Which of 9 films with (11-20) faces reaches a surface energy of 0.55 J/m², within 0.01 J/m²? To answer this, the surface energy is computed with PET-OMat-S+D3(BJ) in UPET 0.3.1 for one candidate at a time. For each candidate, the mean nearest-neighbour distance is known from previous calculations. The values are as follows.

| candidate | crystal structure | film | mean nearest-neighbour distance (Å) |
|---|---|---|---|
| ZnHgO2(11-20) | P3m1 | 5.0 Å | 1.9379 |
| Al5As2P3(11-20) | R3m | 3.9 Å | 2.3379 |
| GaInBiAs(11-20) | R3m | 8.9 Å | 2.5851 |
| HgZnTe2(11-20) | R3m | 4.4 Å | 2.6443 |
| InAlSb2(11-20) | R3m | 4.5 Å | 2.6896 |
| In4AsP2N(11-20) | R3m | 8.2 Å | 2.4025 |
| TiSiC2(11-20) | P6_3mc | 8.1 Å | 1.8832 |
| Zn4SeS3(11-20) | P3m1 | 7.7 Å | 2.3017 |
| Ga2In3As5(11-20) | R3m | 6.3 Å | 2.5370 |

Earlier results for films with (11-20) faces indicate that a larger mean nearest-neighbour distance mostly goes with a lower surface energy, and the workflow uses this to choose among the candidates. The first candidate is TiSiC2(11-20), whose surface energy comes out as 2.26 J/m². This is too high, so the next candidate should have a larger mean nearest-neighbour distance. The choice is InAlSb2(11-20), whose mean nearest-neighbour distance is 2.6896 Å, and it gives 0.54 J/m². Since the result lies within the tolerance around the target of 0.55 J/m², this crystal is the one sought, and the search is complete.